This report tracks a search: we vary the biaxial strain in the (001) plane for Ba2HfTiO6 (Pmm2) until its mean nearest-neighbour distance reaches 2.152 Å within 0.001 Å, calculating with r2SCAN in VASP. We restrict the search to -1.2, 0, +1.2 and +2.4 %, since the setup allows runs at these settings only.

We begin with a run at 0 %, which gives 2.143 Å.

The result so far is too low. Since stretching a crystal usually moves its atoms apart, the search moves to +1.2 %, which gives 2.152 Å. This falls within the tolerance, which completes the search in two runs.